This search asks which biaxial strain in its plane gives BiSbTe3 (single layer) an ionisation energy of 5.02 eV, to within 0.01 eV. Each step is a PBEsol+D3(BJ) calculation in GPAW. Before these calculations, PBEsol relaxes the crystal structures. We can compute the crystal only at 0, +0.8, +1.6 and +2.4 %.

The search opens at 0 % with a result of 4.97 eV. The search starts at an extreme setting, and the value there is too low. That leaves only one direction to go. Setting +1.6 % comes next and yields 5.08 eV. A straight line through the last two runs reaches the target at about +0.73 %. The nearest available setting is +0.8 %, and it gives 5.02 eV. The value falls inside the tolerance around the target, which ends the search after three runs.